## Looking through crystals of space group P6mm for a given volume per atom

Goal: a volume per atom of 30.70 Å³, within 0.70 Å³, among 12 crystals of space group P6mm. The volume per atom comes from PBE calculations in the unnamed code, one candidate at a time. Each candidate's mean atomic mass is already available and appears in the table below.

| candidate | mean atomic mass (u) |
|---|---|
| ScSbS3 | 52.6 |
| CaTeI3 | 109.7 |
| Si3Bi2Te2 | 108.2 |
| TiMoBC2 | 35.7 |
| GaInN | 66.2 |
| Mg2BeS3 | 25.6 |
| K2H5 | 11.9 |
| SrAl3O2 | 33.4 |
| SiB6 | 13.3 |
| Be4Se3 | 39.0 |
| Al5P2 | 28.1 |
| IrRuSi3 | 75.5 |

For crystals of space group P6mm, earlier results suggest that a higher mean atomic mass mostly goes with a larger volume per atom, and the choice of candidates follows this.

1. I start with CaTeI3, which gives 55.61 Å³.
2. Above target. The next choice is Be4Se3, with a lower mean atomic mass of 39.0 u, giving 18.25 Å³.
3. A straight line through the last two results puts the target at a mean atomic mass of about 62.6 u. Of those left, GaInN comes nearest (66.2 u). It gives 25.01 Å³.
4. That is too low, so the next candidate should have a higher mean atomic mass: IrRuSi3, with 75.5 u. It gives 18.34 Å³.
5. IrRuSi3 does not follow the rule of thumb: its result moved away from the target. So mean atomic mass is not the whole story. The search goes on. Since the value is too low, a higher mean atomic mass is needed. Si3Bi2Te2 has 108.2 u and gives 30.62 Å³.

This is the crystal that was looked for, so the search ends here.